This section seeks the uniaxial strain along z at which Cu (fcc) attains a volume per atom of 10.63 Å³, to within 0.02 Å³, using LDA as implemented in the unnamed code. Calculations are available only at -3, -2.5, -2, -1.5, -1, -0.5, 0, +0.5, +1, +1.5, +2, +2.5 and +3 %, so the answer can be given only in terms of these settings.

The search begins at -2 %, where the calculation yields 10.67 Å³.

The present value is too high. Given that stretching a crystal usually gives it more volume, the appropriate step is towards -3 %, and the run at that setting returned 10.56 Å³.

A straight line through the last two runs reaches the target at about -2.36 %. The nearest available setting is -2.5 %, which gives 10.62 Å³.

With this value inside the tolerance, the search is complete, having taken three runs in total.